Here is how I looked for the biaxial strain in the (001) plane that brings the volume per atom of Ni11Ge2Te4 (P4mm) to 15.834 Å³, within 0.020 Å³. All runs used rVV10 in the unnamed plane-wave code. For the setting itself, the options are limited to -1, 0, +1 and +2 %.

I started at 0 %, which gave 15.962 Å³. With the current value too high, and given that stretching a crystal usually gives it more volume, the sensible next step was -1 %. It produced 15.847 Å³. This lands close enough to the target of 15.834 Å³, and the search ended after two runs.